### A survey of mercury-doped crystals for a chosen change in volume per atom

We search among 14 mercury-doped crystals for one whose change in volume per atom equals 3.690 % to within 0.200 %. Each candidate is calculated in turn, using PBEsol in VASP.

From earlier calculations, we know the distance to the site's neighbours of each candidate. The values are collected in the table below.

| candidate | crystal structure | defect | mean distance to neighbours (Å) |
|---|---|---|---|
| TlBiSe2 | R-3m | Hg-doped, +2% biaxial strain in the (0001) plane, cell of 28 atoms | 3.118 |
| BP | zinc blende | Hg-doped, cell of 54 atoms | 2.308 |
| NaI | I4/mmm | Hg-doped, −1.2% biaxial strain in the (001) plane, cell of 32 atoms | 3.215 |
| AlGaIn2O6 | R3 | Hg-doped, cell of 40 atoms | 2.262 |
| AlCdAsSe | R3m | Hg-doped, cell of 28 atoms | 2.641 |
| Li2WSnO6 | R3 | Hg-doped, cell of 40 atoms | 2.181 |
| Cd4TeSe2S | P3m1 | Hg-doped, cell of 32 atoms | 2.638 |
| GaInCu2Se4 | I-4 | Hg-doped, cell of 32 atoms | 2.629 |
| SrAg4BiSb | R3m | Hg-doped, cell of 28 atoms | 3.157 |
| InAgS2 | I-42d | Hg-doped, cell of 32 atoms | 2.591 |
| LiZnN | half-Heusler | Hg-doped, cell of 48 atoms | 2.373 |
| AgInTe2 | R-3m | Hg-doped, cell of 28 atoms | 3.033 |
| AlGaIn2P4 | P-4m2 | Hg-doped, cell of 32 atoms | 2.519 |
| AlCuGeSe4 | I-4 | Hg-doped, cell of 35 atoms | 2.627 |

In earlier results for mercury-doped crystals, a larger distance to the site's neighbours has mostly been accompanied by a smaller change in volume per atom. We use this trend to decide which of the candidates to examine. We start with Hg-doped NaI, for which the calculation gives 0.209 %. That result is too low, so a crystal with a smaller distance to the site's neighbours comes next: Hg-doped InAgS2, whose distance to the site's neighbours is 2.591 Å. It gives 1.668 %. The result falls short of the target. We therefore choose Hg-doped Li2WSnO6, with its smaller distance to the site's neighbours of 2.181 Å, and the calculation gives 3.698 %. With that, the search is over, since this crystal matches the target within the tolerance after three runs.